Calculations with PBEsol in the unnamed plane-wave code were performed for one candidate at a time, to identify which of 14 crystals that contain scandium has a formation energy of −2.80 eV/atom within 0.10 eV/atom. The mean nearest-neighbour distance of each candidate, taken from earlier calculations, is listed below.

| candidate | mean nearest-neighbour distance (Å) |
|---|---|
| LaScNb2O8 (Cm) | 1.9644 |
| ScTaPb2O6 (I4/m) | 2.1266 |
| LuSc2AlO6 (P-6m2) | 2.0038 |
| Lu2Sc2Ga2InN7 (Imm2) | 2.1924 |
| LaScAl2O6 (I-42m) | 1.9709 |
| SrSc2SnO6 (R32) | 2.0303 |
| ScAlN2 (P3m1) | 1.9512 |
| BaSc2NbO6 (R32) | 2.0162 |
| Y3Sc4GaN8 (Pmmm) | 2.2600 |
| Sc3AlN4 (C2/m) | 2.1568 |
| Sc2Ge2Te4Se (Cm) | 2.7568 |
| Sc3Al2InN6 (C2/m) | 2.1056 |
| Y2ScAg3O6 (C2/m) | 2.0822 |
| LiSc2Ir (Heusler) | 2.7988 |

The choice of candidates relied on earlier results for crystals that contain scandium, in which the formation energy is mostly higher where the mean nearest-neighbour distance is larger.

The search starts with LuSc2AlO6, which gives −3.32 eV/atom.

This is below the target, so a crystal with a larger mean nearest-neighbour distance was chosen next: ScTaPb2O6, whose mean nearest-neighbour distance is 2.1266 Å. It gives −2.43 eV/atom.

Linear estimate: a mean nearest-neighbour distance of about 2.0755 Å. Nearest remaining candidate: Y2ScAg3O6, with 2.0822 Å. Result: −2.30 eV/atom.

Contrary to the expected trend, the result for Y2ScAg3O6 is further from the target. The mean nearest-neighbour distance is therefore not all that counts. Further candidates were calculated. Since the value exceeds the target, BaSc2NbO6 was taken next because of its smaller mean nearest-neighbour distance of 2.0162 Å. The result is −2.92 eV/atom.

A straight line through the last two points reaches the target at a mean nearest-neighbour distance of about 2.0290 Å. Among the candidates not yet calculated, SrSc2SnO6 (2.0303 Å) is closest and yields −2.77 eV/atom.

The result matches the target of −2.80 eV/atom within the tolerance, so this is the crystal sought.